A target band gap among crystals that contain magnesium

For 14 crystals that contain magnesium, the question is which one has a band gap of 2.111 eV, give or take 0.100 eV. The band gap of each candidate is calculated in turn with r2SCAN in VASP. Listed below is the formation energy of the candidates, as found in earlier calculations.

| candidate | structure | formation energy (eV/atom) |
|---|---|---|
| MgBi | NiAs type | -0.1329 |
| Mg5Pb | R32 | -0.0277 |
| BaMg2O3 | Immm | -2.9152 |
| Mg4AsBr5 | P-62m | -1.4459 |
| MgCd3O4 | P-4m2 | -1.5895 |
| Mg2ZnCd2HgO6 | Cm | -1.6529 |
| Mg2TeSe | I-42d | -1.2523 |
| CaMg2AsP | P3m1 | -1.1376 |
| MgHgSe2 | R3m | -0.8425 |
| MgZn4CdO6 | P2/m | -1.7080 |
| LaMgScO4 | I4mm | -3.2994 |
| YMgGe | P6_3/mmc | -0.6004 |
| Mg3ZnSe4 | P4/mmm | -1.2186 |
| MgTiInC | P-6m2 | -0.3847 |

Earlier results for crystals that contain magnesium show that those with a higher formation energy mostly have a smaller band gap. This guides the choice of candidates.

1. For MgBi, the first candidate, the result is 0.000 eV.
2. Too low. The search turns to MgZn4CdO6, whose formation energy of -1.7080 eV/atom is lower, and finds 1.275 eV.
3. The last two results, joined by a straight line, point to a formation energy near -2.7408 eV/atom. Next is BaMg2O3, whose formation energy of -2.9152 eV/atom is the closest remaining. The result is 3.747 eV.

No crystal was found. The search rule, together with the values computed so far, places the wanted formation energy between -2.9152 eV/atom and -1.7080 eV/atom. None of the candidates not yet computed lies in this window. For reference, the nearest result was that of MgZn4CdO6: 1.275 eV.